## A wanted minimum direct gap among crystals of space group R3c

Which of 10 crystals of space group R3c has a minimum direct gap of 4.599 eV, within 0.200 eV? We calculate the minimum direct gap with PBE0@PBE in GPAW, one candidate at a time. The crystal structures come from an earlier relaxation with PBE. The mean atomic mass of each candidate, known beforehand, appears below.

```json
[
  {"candidate": "LiTaO3", "mean atomic mass (u)": 47.18},
  {"candidate": "AlInO3", "mean atomic mass (u)": 37.96},
  {"candidate": "LiTaS3", "mean atomic mass (u)": 56.81},
  {"candidate": "MgSiO3", "mean atomic mass (u)": 20.08},
  {"candidate": "AlInS3", "mean atomic mass (u)": 47.60},
  {"candidate": "NaTaS3", "mean atomic mass (u)": 60.02},
  {"candidate": "LiNbO3", "mean atomic mass (u)": 29.57},
  {"candidate": "HfZnO3", "mean atomic mass (u)": 58.37},
  {"candidate": "MgPbO3", "mean atomic mass (u)": 55.90},
  {"candidate": "ZnSnO3", "mean atomic mass (u)": 46.42}
]
```

Earlier results on crystals of space group R3c guide the selection. Where the mean atomic mass is higher, the minimum direct gap is mostly smaller. The search begins with LiTaS3, whose minimum direct gap is 2.358 eV. Since the value is too low, we choose AlInO3, whose mean atomic mass is lower at 37.96 u. Its result is 4.534 eV. The result matches the target of 4.599 eV within the tolerance. This is the crystal the search looks for.